Which of 10 crystals that contain niobium has a shear modulus of 96.7 GPa, within 5.0 GPa? Candidates are calculated one by one, using PET-MAD-S 1.6 in UPET. Previous calculations provide the formation energy for each candidate, as follows.

```
candidate    structure  formation energy (eV/atom)
Ta2NbC3          P-3m1                     −0.7239
Nb3Mo            Fm-3m                     −0.0331
Nb3W             Fm-3m                     −0.0119
NbGaN2            P3m1                     −0.6460
Zr3HfNb4N8       P-6m2                     −1.6575
TaNb3Ge2Se2         C2                     −0.5492
HfTa2NbC4       I4/mmm                     −0.8301
Nb2V2N5             Cm                     −1.1821
Nb5C2N3           R-3m                     −0.9862
TaNbMo2           P2/m                     −0.0672
```

Earlier results for crystals that contain niobium show that those with a higher formation energy mostly have a lower shear modulus. This guides the choice of candidates. TaNbMo2 was calculated first and gives 64.6 GPa. Next comes NbGaN2, chosen for its lower formation energy of −0.6460 eV/atom because the last result was too low, and it yields 83.7 GPa. The last two results, joined by a straight line, point to a formation energy of about −1.0399 eV/atom. Nb5C2N3, with −0.9862 eV/atom, is the closest remaining candidate and gives 97.7 GPa. That identifies the crystal sought. The search is complete after three runs.